A band gap of 1.9 eV, within 0.1 eV, is wanted from one of 12 crystals of space group C2. Calculations with r2SCAN in VASP 6.6.1 test the candidates one after another. Before these calculations, each structure was relaxed with PBEsol. The mean atomic mass of every candidate is known in advance. It is listed below.

\begin{tabular}{lr}
\hline
candidate & mean atomic mass (u) \\
\hline
ScInSi2O7 & 30 \\
TiNiSi2Ge2 & 51 \\
TaNbAl2S8 & 49 \\
Zr2HfTiS4O4 & 50 \\
AlCuSb2P2 & 66 \\
Y2NbSbO8 & 43 \\
LiZnPTe2Se2 & 74 \\
WSiGe2O8 & 40 \\
BiSbTe2Se & 133 \\
In2Au2S3O3 & 77 \\
Ta2Pb3O8 & 85 \\
SbAsTe2Se & 106 \\
\hline
\end{tabular}

Earlier results on crystals of space group C2 show mean atomic mass and band gap moving in opposite directions in most cases. So a higher mean atomic mass points to a smaller band gap.

First comes TiNiSi2Ge2, with a result of 0.0 eV. This lies below the target. We move to a lower mean atomic mass and pick ScInSi2O7 (30 u). It gives 4.3 eV. A straight line through the last two results puts the target at a mean atomic mass of about 42 u. The closest remaining candidate is Y2NbSbO8, at 43 u. It gives 3.2 eV. This lies above the target. We move to a higher mean atomic mass and pick Zr2HfTiS4O4 (50 u). It gives 0.8 eV. A linear estimate from the last two points gives a mean atomic mass of about 47 u. Of those left, TaNbAl2S8 comes nearest, with 49 u. It gives 1.9 eV. So this crystal is the one. The search took five runs.